# Which biaxial strain in the (001) plane gives Zn2Cd2TeSe3 (Cm) the minimum direct gap we want?

At which biaxial strain in the (001) plane does the minimum direct gap of Zn2Cd2TeSe3 (Cm) reach 0.66 eV, within 0.02 eV? I answer this with r2SCAN calculations in VASP 6.6.1. For this exercise, runs are possible at -4.5, -3, -1.5 and 0 % only.

My first run, at 0 %, gives 0.83 eV. Too high on the first run, at a setting that cannot be pushed further: so the remaining candidates all lie on one side. The next run uses −1.5 % and gives 0.78 eV.

A straight line through the last two runs reaches the target at about −5.1 %. The nearest setting available is −4.5 %, and it gives 0.60 eV. I fit a straight line to the last two runs and read off about −3.5 %. The run at −3 %, the nearest available setting, gives 0.71 eV. Neither −4.5 % nor −3 % gives a result within the tolerance, although they are neighbours and 0.66 eV lies between their results. There is no setting in between to try. The closest is −3 %, at 0.71 eV, and a straight line between the two results suggests about −3.7 %.